### Finding a crystal with a target band gap among crystals of space group C222 that contain oxygen

Which of 8 crystals of space group C222 that contain oxygen has a band gap of 3.086 eV, within 0.060 eV? We calculate the band gap of one candidate at a time with AM05 in SIESTA.

Each candidate's mean nearest-neighbour distance comes from earlier calculations and appears in the table below.

| candidate | mean nearest-neighbour distance (Å) |
|---|---|
| Ti4GeSnO12 | 1.797 |
| TiGe2O6 | 1.764 |
| Zr2HfTiO8 | 2.008 |
| Ti2GeO6 | 1.779 |
| MgZn2O3 | 1.980 |
| Ge2CO6 | 1.557 |
| Ge2SnO6 | 1.785 |
| Ti2SnO6 | 1.820 |

Earlier results for crystals of space group C222 that contain oxygen show that those with a larger mean nearest-neighbour distance mostly have a smaller band gap. This trend guides the choice of candidates.

The first candidate is Ge2SnO6, and its band gap comes out at 2.306 eV. Since the value lies below the target, we choose Ge2CO6 for its smaller mean nearest-neighbour distance, 1.557 Å. Its result is 3.073 eV. The result meets the target of 3.086 eV, so this crystal is the answer.